### The density of Sb4Se3S3 (Pmn2_1) versus the biaxial strain in the (010) plane, and where it meets the target

Which biaxial strain in the (010) plane brings the density of Sb4Se3S3 (Pmn2_1) to 5.584 g/cm³, give or take 0.004 g/cm³? The calculations below, done with LDA in CP2K, settle it. Settings other than -2.4, -1.6, -0.8 and 0 % could not be run, so only those values are covered.

At -2.4 %, the first calculation comes out at 5.603 g/cm³. Here the physics helps: stretching a crystal usually lowers its density. With the current value too high, the search moves to -1.6 %, giving 5.582 g/cm³. That is within tolerance of the target, so the search stops here.